Screening crystals of space group Pna2_1 for a target formation energy

This study searches among 11 crystals of space group Pna2_1 for one with a formation energy of -0.832 eV/atom, to within 0.080 eV/atom, calculating candidates one by one with r2SCAN in VASP 6.6.1.

For all candidates, the mean atomic mass is known in advance, as shown below.

```json
[
  {"candidate": "WMoC", "mean atomic mass (u)": 97.3},
  {"candidate": "MgGeP2", "mean atomic mass (u)": 39.7},
  {"candidate": "MgCl2", "mean atomic mass (u)": 31.7},
  {"candidate": "CdTiO3", "mean atomic mass (u)": 41.7},
  {"candidate": "MgGeN2", "mean atomic mass (u)": 31.2},
  {"candidate": "ZnSnN2", "mean atomic mass (u)": 53.0},
  {"candidate": "InAlN2", "mean atomic mass (u)": 42.5},
  {"candidate": "AlAgO2", "mean atomic mass (u)": 41.7},
  {"candidate": "ZnSiN2", "mean atomic mass (u)": 30.4},
  {"candidate": "GaInN2", "mean atomic mass (u)": 53.1},
  {"candidate": "TiWC", "mean atomic mass (u)": 81.2}
]
```

Previous work on crystals of space group Pna2_1 indicates that a higher mean atomic mass usually accompanies a higher formation energy. This relation helps decide which candidate to try next.

The first candidate is TiWC, and its formation energy comes out as -0.543 eV/atom. The value is above the target. The next candidate therefore has a lower mean atomic mass: GaInN2, at 53.1 u, gives -0.388 eV/atom. The result for GaInN2 moved away from the target, contrary to the rule of thumb, so the mean atomic mass is evidently not all that counts. The search continues. As the result exceeds the target, we turn to a crystal with a lower mean atomic mass, namely CdTiO3 (41.7 u), which yields -2.551 eV/atom. A straight line through the last two results puts the target at a mean atomic mass of about 50.8 u. Of the crystals left, ZnSnN2 comes nearest (53.0 u), and it gives -0.122 eV/atom. Joining the last two results with a straight line points to a mean atomic mass of about 49.7 u. Among those still untried, InAlN2 (42.5 u) is nearest, and its result is -0.896 eV/atom. This is the crystal the search was looking for, so no further candidates need to be checked.